At what share of Na replaced by Li does the mean nearest-neighbour distance of Na6MnCl8 (Fm-3m) come to 2.58 Å, within 0.01 Å? Calculations with PBE in the unnamed code will settle this. We should keep in mind that runs can only be made at the following settings: 0, 33.3, 66.7, 83.3 and 100 %.

We begin at 66.7 % and obtain 2.62 Å. That is too high, and from one run we cannot tell which way to go. So we try 83.3 % as well, which gives 2.58 Å. This result is within the tolerance, so the search is finished.